The search covers 11 crystals that contain rubidium, looking for one with a linear thermal expansion coefficient at 300 K of 20.45 ×10⁻⁶/K, within 0.90 ×10⁻⁶/K. Each candidate is calculated separately with PET-OMAD-S in UPET.

Earlier calculations supply one number per candidate, the bulk modulus:

```
candidate         structure  bulk modulus (GPa)
RbK3Cl4               Pm-3m                17.8
RbCu4S3              P4/mmm                48.6
RbKBr2               P4/mmm                14.3
Rb6Te2Se               Immm                13.4
RbKMg2F6              Fm-3m                72.8
RbLuSe2                R-3m                37.4
Cs3RbF4               Pm-3m                24.3
Rb3KCl4               Pm-3m                16.7
RbMgF3     cubic perovskite                71.7
Cs2RbI3               P-3m1                12.9
CsRbPdC2               P3m1                32.7
```

Within crystals that contain rubidium, earlier results link a higher bulk modulus to a smaller linear thermal expansion coefficient at 300 K in most cases. That link steers the choice. We begin with RbKMg2F6. Its linear thermal expansion coefficient at 300 K comes out as 19.02 ×10⁻⁶/K. Since the result is too low, the search turns to RbMgF3, whose bulk modulus is lower at 71.7 GPa. Its result is 20.17 ×10⁻⁶/K. That is close enough to the target to end the search, after two runs, with this crystal.